Which of 14 crystals that contain tungsten has a formation energy of -2.2288 eV/atom, within 0.0900 eV/atom? The formation energy is calculated with PBEsol in GPAW, one candidate at a time.

From earlier calculations, the mean nearest-neighbour distance of every candidate is already known.

```
candidate         mean nearest-neighbour distance (Å)
WMoSi2Ge2 (P4mm)                                 2.62
W3MoSi8 (C2/m)                                   2.60
WMo2TeO12 (Cm)                                   1.81
WO3 (P-42_1m)                                    1.79
W2MoN3 (P-6m2)                                   2.16
AlWN2 (P3m1)                                     1.90
WB4 (Immm)                                       1.87
NbW7 (P-4m2)                                     2.60
CuW (R-3m)                                       2.68
ZrAl2W3C2 (P3m1)                                 2.29
TaW3Si6Ge2 (Cm)                                  2.61
Ti2W3N5 (P-6m2)                                  2.14
TaWMo2P4 (P-6m2)                                 2.37
HfW2GeO10 (Pmm2)                                 1.85
```

Earlier results for crystals that contain tungsten link mean nearest-neighbour distance and formation energy: where the mean nearest-neighbour distance is larger, the formation energy is mostly higher. This rule guides the search.

The search starts with WB4, which gives -0.1620 eV/atom. Since the value is too high, WO3 follows, with its smaller mean nearest-neighbour distance of 1.79 Å. The result is -2.1977 eV/atom. The answer is WO3, with -2.1977 eV/atom, after two runs.